Goal: find, among 13 sheets that contain tellurium, one with an electron affinity of 4.379 eV (±0.020 eV). Each candidate is calculated in turn with LDA in GPAW 26.7.0. The crystal structures used here were relaxed with PBE+D3(BJ) first. Each candidate's band gap, from earlier calculations:

| candidate | form | band gap (eV) |
|---|---|---|
| BiSb3Te5Se | 2 layers | 0.305 |
| GaTe | turned 180°, Te over a hollow | 0.773 |
| BiSbTe3 | parallel, Te over Te | 0.555 |
| MnBi2Te4 | parallel, Te over a deeper Te | 0.267 |
| TeI | single layer | 0.633 |
| PtTe2 | turned 180°, Te over Te | 0.340 |
| BiSb3Te4Se2 | 2 layers | 0.352 |
| Sb4Te5Se | single layer | 0.642 |
| Bi2Sb4Te9 | 2 layers | 0.427 |
| ZrGeTe4 | 2 layers | 0.394 |
| Sb2TeSe2 | 3 layers | 0.280 |
| WMoTeSe3 | 2 layers | 1.139 |
| SbAsTe2Se | 2 layers | 0.483 |

The choice uses a trend from earlier results for sheets that contain tellurium: where the band gap is larger, the electron affinity is mostly smaller.

The first candidate is MnBi2Te4, with an electron affinity of 4.519 eV. Too high. A larger band gap should help, so Bi2Sb4Te9 (0.427 eV) comes next and yields 4.388 eV. So this one matches 4.379 eV, and the search ends here.